Adjusting the biaxial strain in the (001) plane to set the maximum zone-centre phonon frequency without LO shift of Al2GaInN4 (P-42m)

For Al2GaInN4 (P-42m), the question is which biaxial strain in the (001) plane brings the maximum zone-centre phonon frequency without LO shift to 671.60 cm⁻¹, within 0.50 cm⁻¹. Runs with PBEsol in VASP settle it. We are restricted to the settings -0.5, 0, +0.5 and +1 %, since these are the only ones for which calculations can be run.

A first calculation at 0 % yields 667.09 cm⁻¹. The result falls short of the target. One run cannot show the direction, so we try +1 % as well and obtain 660.49 cm⁻¹. The last two runs, joined by a straight line, point to roughly -0.68 %. At -0.5 %, the nearest available setting, the result is 671.38 cm⁻¹. With this result inside the tolerance, the search is complete. It took three runs.